### Finding the biaxial strain in its plane that gives Mo2TeS3 (single layer) a chosen film height

Problem: find the biaxial strain in its plane for which the calculated film height of Mo2TeS3 (single layer) lies within 0.01 Å of 3.95 Å. Method: r2SCAN, in VASP. Only the following settings are available for runs: -3, -1.5, 0, +1.5 and +3 %.

At 0 %, the starting point, the result is 3.99 Å. This is too high, and one run cannot tell us which way to go. A second run at +1.5 % gives 3.95 Å. That is within the tolerance, and the search is complete.